Which of the crystals of four elements had the wanted net spin moment per atom

Among 14 crystals of four elements, one was sought with a net spin moment per atom of 0.49 μB, within 0.04 μB. The r2SCAN+rVV10 calculations, run in VASP 6.6.1, took one candidate at a time. All crystal structures had been relaxed beforehand using PBEsol. Previous calculations supplied the starting point, namely the density of states near the Fermi level of each candidate, listed here.

```
candidate    structure  DOS within 0.2 eV of the Fermi level (states/eV per atom)
CoCu5AgPt         Pmm2                                                        0.3
LaMnPS          P4/nmm                                                        0.3
Co3Sn2TeSe         R3m                                                        0.5
SrCoCO2         P4/mmm                                                        0.5
MnAlAgPt         F-43m                                                        0.4
Sr2VSbO6        P4/mmm                                                        0.2
CoNiSb2O6         P4mm                                                        0.3
Sr2NbRuO6         C2/m                                                        0.3
Co3Ni2IrRu2       Pmmm                                                        0.9
AlFePtRh          Pmmm                                                        0.6
MnAl2FeSn2       P-4m2                                                        0.5
Ti2CrCN2         P-3m1                                                        0.3
Al4CoNiPd2        I4mm                                                        0.3
Sr2VBiO6        P4/mmm                                                        0.1
```

Earlier results for crystals of four elements showed that those with a higher density of states near the Fermi level mostly had a larger net spin moment per atom, and this guided the choice.

First came Sr2NbRuO6, and its net spin moment per atom turned out to be 0.10 μB.

The value was too low, pointing to a higher density of states near the Fermi level. The next candidate, Co3Sn2TeSe with 0.5 states/eV per atom, gave 0.52 μB.

With that result, the search had found its crystal after two runs.